The question is which strain along [001] under uniaxial stress brings the mean nearest-neighbour distance of TiNiSi2 (P4/mmm) to 2.588 Å, within 0.002 Å. Each run uses PBEsol in GPAW. Only the settings 0, +1, +2 and +3 % are available for runs.

The search starts at +1 % and gets 2.583 Å. So far the result is too low, and stretching a crystal usually moves its atoms apart. The search therefore moves to +2 %: 2.591 Å. The search ends without a match. The target of 2.588 Å falls between the results for +1 % and +2 %, both outside tolerance. +2 % comes closest with 2.591 Å, and linear interpolation puts the target at about +1.6 %.